# Screening of crystals of three elements for a target band gap

For 10 crystals of three elements, the band gap is computed one by one with r2SCAN using GPAW 26.7.0, until a value of 3.99 eV within 0.20 eV is found. The geometries used here had been relaxed with PBEsol. The mean atomic mass of each candidate is already known and is listed below.

| candidate | structure | mean atomic mass (u) |
|---|---|---|
| AlGa5Sb6 | P3m1 | 92.18 |
| Cu2PbO2 | C2/c | 73.26 |
| YGa5N6 | Cm | 43.46 |
| GaInP2 | Cm | 61.62 |
| Si2GeSn | P3m1 | 61.88 |
| LiAg2Sn | Heusler | 85.35 |
| KAsF6 | R-3m | 28.50 |
| In3SbAs2 | P3m1 | 102.68 |
| HfTaB4 | Immm | 67.11 |
| RbLaS2 | R-3m | 72.12 |

For crystals of three elements, a smaller band gap has mostly been found together with a higher mean atomic mass in earlier results, and candidates are chosen on this basis. Starting with Cu2PbO2, the result is 0.71 eV. As the value lies below the target, KAsF6 is selected, having a lower mean atomic mass of 28.50 u. It gives 5.89 eV. A straight line through the last two results puts the target at a mean atomic mass of about 44.92 u. Of the candidates left, YGa5N6 comes nearest, at 43.46 u. It gives 2.13 eV. On the basis of the results obtained and the rule by which the search was guided, the wanted crystal is expected to have a mean atomic mass between 28.50 u and 43.46 u. No untried candidate falls within this range, and the search is therefore closed without a match. The closest result, 2.13 eV, was obtained for YGa5N6.